### Finding the biaxial strain in the (001) plane at which CrBr2 (P-1) reaches a target in-plane stress

For CrBr2 (P-1), we searched for the biaxial strain in the (001) plane yielding an in-plane stress of 0.32 GPa within 0.06 GPa, with each run calculated at the PBE+D3(BJ) level in GPAW. Runs can be carried out only at -1, -0.5, +0.5 and +1 %, with no intermediate settings.

The first run, at −0.5 %, gives −0.29 GPa.

It is known that more stretching needs more tensile stress. As the value reached so far is too low, the search moves to the side this points to, where +0.5 % gives 0.29 GPa. With this result inside the tolerance, the search stops, having taken two runs in total.